Among 10 crystals of space group C2/m, we want one whose minimum direct gap is 4.98 eV, within 0.20 eV. The minimum direct gap comes from HSE06@PBE calculations in GPAW, one crystal at a time. We did not relax the structures with the same method. The relaxation was done before, with r2SCAN.

The table below lists the known mean atomic mass of each candidate.

| candidate | mean atomic mass (u) |
|---|---|
| Si3GeO8 | 23.7 |
| Mg3Zn2Pb3S8 | 67.6 |
| SiSn3O8 | 42.7 |
| Zr3HfO8 | 48.3 |
| Sr2TaInO6 | 56.7 |
| KHgSe | 106.2 |
| CdSbS2Br | 75.6 |
| Nb2O5 | 38.0 |
| Zr2Al2O7 | 31.7 |
| Ge3PbO8 | 46.1 |

Which candidate comes next? For crystals of space group C2/m, earlier results help. A higher mean atomic mass there mostly means a smaller minimum direct gap.

First we calculate Mg3Zn2Pb3S8. Its minimum direct gap is 2.05 eV.

Too low. We move to a lower mean atomic mass and choose Si3GeO8, whose mean atomic mass is 23.7 u. The result is 6.06 eV.

A linear estimate from the last two results gives a mean atomic mass of about 35.5 u. Among the crystals left, Nb2O5 is nearest, at 38.0 u. It gives 4.89 eV.

This value is close enough to 4.98 eV. We have found our crystal.